## Tuning the band gap of Al2GaN3 (Cm) by biaxial strain in the (010) plane

For Al2GaN3 (Cm), the biaxial strain in the (010) plane is varied until the band gap comes to 3.397 eV within 0.020 eV. Method: PBEsol, program: VASP 6.6.1. The available settings are limited to -1.5, -0.75, 0, +0.75 and +1.5 %.

The search begins at +0.75 %, which gives 3.238 eV. Result too low. A second setting, -0.75 %, is tested to fix the direction. It gives 3.364 eV. The last step went the right way but not far enough, so -1.5 % is tried next. It gives 3.405 eV. The result lies within the tolerance of the target, so the search was ended after three runs.